# Which of the crystals that contain niobium has the required Debye temperature

Target: a Debye temperature of 504.8 K, within 6.0 K, among 11 crystals that contain niobium. Candidates were calculated one by one with PET-MAD-S 1.6 in UPET. Known values of the mean atomic mass for the candidates are as follows.

| candidate | structure | mean atomic mass (u) |
|---|---|---|
| Nb2AsP | P-6m2 | 72.9 |
| NbWMo2 | Heusler | 117.2 |
| NbWCO | Pmma | 76.2 |
| NbMo3 | Immm | 95.2 |
| HfNb2N3 | C2/m | 67.7 |
| NbMo2 | Fmmm | 94.9 |
| Hf3NbC2N2 | Cm | 85.1 |
| Nb2Ru | I4/mmm | 95.6 |
| TaNb | P4/nmm | 136.9 |
| Hf3Nb5C8 | Amm2 | 68.5 |
| NbO2 | rutile | 41.6 |

For crystals that contain niobium, earlier results show that a higher mean atomic mass mostly goes with a lower Debye temperature. The choice of candidate follows this.

1. For Nb2Ru, the first candidate, the Debye temperature is 359.6 K.
2. The value is too low, so the next candidate, HfNb2N3, has a lower mean atomic mass (67.7 u). It yields 507.4 K.

This meets the target of 504.8 K, so it is the crystal in question.